To find the share of Pd replaced by Ir at which Pd3PtSi2Ge2 (Pm) attains a volume per atom of 15.32 Å³, within 0.02 Å³, we performed a series of PBEsol calculations with GPAW. Since runs are possible only at 0, 33.3, 66.7 and 100 %, the answer is restricted to these values.

We began at 100 %, where the calculation yields 14.95 Å³. With the first run at the edge of the range giving too low a value, the search could continue in one direction only, and the run at 33.3 % then gave 15.18 Å³.

The last step moved the value in the right direction but not far enough, so we continued to 0 %, which gives 15.32 Å³. This is close enough to the target of 15.32 Å³ to fall within the tolerance, which ended the search.